## A search among crystals that contain tin for a given maximum zone-centre phonon frequency without LO shift

Which of 11 crystals that contain tin reaches a maximum zone-centre phonon frequency without LO shift of 438.76 cm⁻¹ within 20.00 cm⁻¹? We answer this by calculating each candidate in turn with SevenNet-0 in SevenNet. Previous calculations supply the volume per atom for each candidate, listed here.

```
candidate,structure,volume per atom (Å³)
Si5SnC6,P3m1,11.5
Sn2TeO5,C2/c,15.0
HfSi2SnS8,Pmmm,21.0
Si6GeSn,P-42m,22.1
Ti2SnPbO6,R32,12.4
SiSn,Imm2,27.3
WSnO5,Pm,14.3
SnCO4,P2,11.3
Sr3HfSn2O9,P4/mmm,14.0
HfAgSn,half-Heusler,25.3
Ba3ZrSn2O9,P4/mmm,14.9
```

Earlier results for crystals that contain tin show that those with a larger volume per atom mostly have a lower maximum zone-centre phonon frequency without LO shift. This guides the choice of candidates.

For SnCO4, the first candidate, we obtain a maximum zone-centre phonon frequency without LO shift of 1348.22 cm⁻¹.

The result exceeds the target. We therefore pick SiSn, whose volume per atom is larger at 27.3 Å³, and obtain 429.14 cm⁻¹.

The search therefore ends with this crystal after two runs.